# Finding a target minimum direct gap among crystals of space group Pnma

Which of 9 crystals of space group Pnma has a minimum direct gap of 2.71 eV, within 0.10 eV? This is answered by calculating the minimum direct gap of one candidate at a time, with PBE in Quantum ESPRESSO. Structural relaxation was done beforehand with PBEsol, and the values here were calculated on those structures.

Below, the candidates are listed with their mean atomic mass, which did not need to be calculated for the search.

| candidate | mean atomic mass (u) |
|---|---|
| SrH2 | 29.88 |
| PbCO3 | 53.44 |
| BiSbSe3 | 113.53 |
| BiSbTe3 | 142.71 |
| LiMgN | 15.08 |
| CdSeO3 | 47.88 |
| CaH2 | 14.03 |
| BaH2 | 46.45 |
| SrCaO2 | 39.92 |

Among crystals of space group Pnma, earlier results suggest that the minimum direct gap mostly falls as the mean atomic mass rises. The search uses this to choose the next candidate.

SrH2 is calculated first, with a result of 3.86 eV. Too high, so the next choice is PbCO3, whose mean atomic mass is higher (53.44 u). The result is 3.43 eV. To bring the result down, the search picks a crystal with a higher mean atomic mass: BiSbSe3 (113.53 u). It gives 0.89 eV. The closest result in this search was 3.43 eV, for PbCO3. According to the results and the rule used to choose candidates, the wanted crystal would need a mean atomic mass between 53.44 u and 113.53 u. Among the candidates not yet tried, none lies in that range, so the search closes without a match.